Volume per atom of crystals of three elements: search for a set value

Target: a volume per atom of 21.5 Å³ within 0.4 Å³. Candidates: 11 crystals of three elements. Calculations: r2SCAN, the unnamed code, one at a time.

The table gives the known mean atomic mass of each candidate.

| candidate | structure | mean atomic mass (u) |
|---|---|---|
| HfWO5 | Pmc2_1 | 63.19 |
| CaCu2Sn2 | I4/mmm | 80.92 |
| Zr3NbC4 | Pm-3m | 51.83 |
| K2OsBr6 | Fm-3m | 83.09 |
| VMo2N3 | R32 | 47.48 |
| HfSiO4 | I4_1/amd | 45.10 |
| SiGe5N8 | Cc | 35.95 |
| PdWSi | half-Heusler | 106.12 |
| HfTi3O8 | C2/m | 37.51 |
| HfGe5N8 | I-4 | 46.69 |
| HfTaSi2 | Pmmm | 103.90 |

Trend for crystals of three elements from earlier results: higher mean atomic mass, mostly larger volume per atom. The candidates are chosen accordingly.

First, HfGe5N8. Result: 12.0 Å³. Since the last result is too low, the next candidate has a higher mean atomic mass: K2OsBr6, at 83.09 u, giving 30.8 Å³. The last two results, joined by a straight line, place the target near a mean atomic mass of 65.08 u. HfWO5, with 63.19 u, comes nearest and gives 16.7 Å³. Too low, so a crystal with a higher mean atomic mass is next: CaCu2Sn2, with mean atomic mass 80.92 u. It gives 21.3 Å³. The target is 21.5 Å³, and this crystal meets it. Total: four runs.